## Adjusting the biaxial strain in the (0001) plane to set the in-plane stress of Ba3Au2 (R-3)

In this section, the biaxial strain in the (0001) plane was sought at which the in-plane stress of Ba3Au2 (R-3) reached 0.448 GPa to within 0.050 GPa. The runs were made with PBEsol in the unnamed code. No settings other than -2, -1, +1 and +2 % could be used for the runs.

Starting at -1 %, the calculation gave -0.304 GPa. So far the result had been too low. It is known that more stretching needs more tensile stress. The search therefore moved to +2 %, and this gave 0.435 GPa. The result was therefore close enough to the target of 0.448 GPa, and no further runs were made.